### Which biaxial strain in the (0001) plane brings ScGaCu2O4 (P-3m1) to the wanted in-plane stress

I searched for the biaxial strain in the (0001) plane at which the in-plane stress of ScGaCu2O4 (P-3m1) is -3.507 GPa, give or take 0.700 GPa, using MACE-MPA-0 in MACE. The setup allows runs at -3, -1.5, +1.5 and +3 %, but not at any other setting.

I started at +1.5 %, which gave 3.236 GPa. With the current value too high, and given that more stretching needs more tensile stress, the sensible next step was -1.5 %. It produced -3.233 GPa. With that, the target of -3.507 GPa is met within the tolerance, and the search is done.